Finding a crystal with the right mean nearest-neighbour distance among crystals that contain silver

Our goal is to find, among 10 crystals that contain silver, a crystal with a mean nearest-neighbour distance of 2.595 Å, to within 0.030 Å. The mean nearest-neighbour distance is calculated with MACE-MPA-0 in MACE 0.3.16, one candidate at a time. To guide the choice we have the mean atomic mass for all candidates, as listed here.

| candidate | mean atomic mass (u) |
|---|---|
| AgBO2 (I-42d) | 38 |
| ZrAg (Cmcm) | 100 |
| Co4Ag3Pd (R-3m) | 83 |
| AgAuPd2Sn2 (P3m1) | 126 |
| Ag2As2Te3S3 (Cm) | 84 |
| NiCu2Ag3Sn2 (Pmm2) | 93 |
| Cu3Ag3Sn2 (R3m) | 94 |
| TaAlNiAg (F-43m) | 94 |
| NaNb2AgO6 (R3) | 41 |
| Cu2AgIr (P4/mmm) | 107 |

Among crystals that contain silver, earlier results show that a higher mean atomic mass mostly comes with a larger mean nearest-neighbour distance. This guides which candidate we try next.

1. Our first choice is Ag2As2Te3S3, and we get 2.483 Å.
2. As the result falls short of the target, Cu3Ag3Sn2, with a higher mean atomic mass of 94 u, is calculated next and gives 2.744 Å.
3. Too high. NiCu2Ag3Sn2, whose mean atomic mass is 93 u, is lower in mean atomic mass and gives 2.730 Å.

One thing to write down before we move on: this search finished without a hit. The rule we searched by and the numbers so far both point to a mean atomic mass between 84 u and 93 u, yet none of the candidates left untried has one in that range. Of everything we ran, Ag2As2Te3S3 came closest, at 2.483 Å.